The aim is to determine the strain along [111] under uniaxial stress for which Ni (fcc) attains a density of 8.886 g/cm³, within a tolerance of 0.008 g/cm³. The calculations are carried out in LAMMPS with MEAM. Calculations are available only at the following settings: -1.5, -0.75, 0, +0.75 and +1.5 %.

The search begins at 0 %, where the result is 8.928 g/cm³. So far the result is too high. It is known that stretching a crystal usually lowers its density. The search therefore moves to +0.75 %, which yields 8.889 g/cm³. The result is within the tolerance, so no further run is needed. In total, two runs were made.